## Pressure needed for a target Fermi velocity in ZrMoCN (R3m)

At which pressure does the Fermi velocity of ZrMoCN (R3m) reach 5.19 ×10⁵ m/s, within 0.01 ×10⁵ m/s? Calculations with PBEsol in FLEUR answer this. The crystal structures were relaxed with r2SCAN before these calculations. Values are available at 0, 3, 6 and 12 GPa. Other settings have no entries.

Run 1 is at 6 GPa. The result is 5.05 ×10⁵ m/s.

This is too low. One run does not show which way to go, so a second run is made at 0 GPa. It gives 4.90 ×10⁵ m/s.

By a straight line through the last two points, the target lies at about 11.6 GPa. Nearest setting: 12 GPa. Result: 5.19 ×10⁵ m/s.

That is within the tolerance. In total the search took three runs.